Calculations with PBE (FLEUR) are used to find the strain along [11-20] under uniaxial stress that brings the minimum direct gap of AlBN2 (P3m1) to 4.83 eV, within 0.01 eV. Crystal structures were relaxed beforehand with PBEsol. Calculations are available only at the following settings: -3, -2, -1 and 0 %.

At 0 %, the initial calculation yields 4.98 eV. An extreme setting was tried first. Its result was too high, which leaves only the settings on one side of it. Of these, −1 % is run next and gives 4.96 eV.

The last step moved toward the target but not far enough. The next run, at −3 %, gives 4.83 eV. This lies within the tolerance, and the search ends.

All runs described above are listed below in the order performed.

| strain (%) | minimum direct gap (eV) |
|---|---|
| 0 | 4.98 |
| −1 | 4.96 |
| −3 | 4.83 |